The mean nearest-neighbour distance of La2FeCoSi2 (P-4m2) depends on the biaxial strain in the (001) plane. The aim is a value of 2.508 Å, within 0.001 Å. The runs use PBEsol in Quantum ESPRESSO. Calculations are available only at -2.25, -1.5, -0.75 and 0 %.

The search starts at 0 %. The result is 2.538 Å. A result that is too high calls for a change of setting. The change is chosen because stretching a crystal usually moves its atoms apart. -1.5 % is taken next. It yields 2.519 Å. A linear estimate from the last two runs puts the target near -2.37 %. The closest setting that can be used is -2.25 %. The run there gives 2.508 Å. The target of 2.508 Å is reached within the tolerance. The search ends after three runs.